Target: a work function of 1.67 eV, within 0.09 eV. The candidates are 11 films with (11-20) faces that contain oxygen. We run PBEsol calculations in VASP, one crystal after another. The mean nearest-neighbour distance of every candidate is already known from earlier calculations. Here they are.

| candidate | crystal structure | film | mean nearest-neighbour distance (Å) |
|---|---|---|---|
| SrMg2CO(11-20) | P3m1 | 7.5 Å | 2.1496 |
| CoNiO2(11-20) | R-3m | 4.2 Å | 1.7806 |
| Ti2O(11-20) | CdI2 type | 7.4 Å | 2.0055 |
| CoPdO2(11-20) | R-3m | 7.0 Å | 1.8773 |
| CoPtSeO(11-20) | R3m | 9.2 Å | 2.0008 |
| ZnCuO2(11-20) | P3m1 | 6.4 Å | 1.8764 |
| Mg2ZnCdO4(11-20) | R-3m | 4.6 Å | 2.0704 |
| LiMoO2(11-20) | R-3m | 8.3 Å | 2.0058 |
| LaCeO3(11-20) | P3m1 | 3.9 Å | 2.1965 |
| Ga2InCuO4(11-20) | P-6m2 | 7.5 Å | 1.9232 |
| Na2LiSbO4(11-20) | P-6m2 | 7.2 Å | 1.9800 |

Among films with (11-20) faces that contain oxygen, a larger mean nearest-neighbour distance mostly goes with a smaller work function. This comes from earlier results. It helps us pick the next candidate.

The first candidate is LiMoO2(11-20). Its work function comes out as 3.27 eV. This is too high. So we pick a crystal with a larger mean nearest-neighbour distance: SrMg2CO(11-20), at 2.1496 Å. It gives 2.94 eV. Since the value is too high, we look for a larger mean nearest-neighbour distance. LaCeO3(11-20) has 2.1965 Å. It gives 1.62 eV. This crystal matches the target within the tolerance. The search is done.